For KCl (rock salt), the question is which pressure yields a bulk modulus of 39 GPa, within 2 GPa. The answer is sought through PBEsol calculations performed with Quantum ESPRESSO 7.5. Calculations are available only at the following settings: 0, 2, 4 and 8 GPa.

The search begins at 0 GPa, which gives 19 GPa. An extreme setting was used for the first run, and the resulting value fell short of the target. The remaining settings all lie on one side of it. Of these, 4 GPa came next and gave 38 GPa. At 4 GPa, the result of 38 GPa lies within the tolerance, and the search ends after two runs.